We want to find the pressure at which YGaIn2N4 (Pm) has a lattice parameter c of 6.1488 Å, give or take 0.0070 Å. The runs use MACE-MPA-0 in MACE. Only the following settings are available for runs: 0, 1.5, 3 and 6 GPa.

Running at 3 GPa first, we obtain 6.1696 Å. The current result is too high. It is known that pressure usually shortens the lattice parameters, so the search continues with 6 GPa. This gives 6.1353 Å. Neither 3 GPa nor 6 GPa gives a result within the tolerance, although the target 6.1488 Å lies between them and no setting sits in between. We report 6 GPa as the closest, with 6.1353 Å. Drawing a straight line between the two results suggests the target would be reached near 4.8 GPa.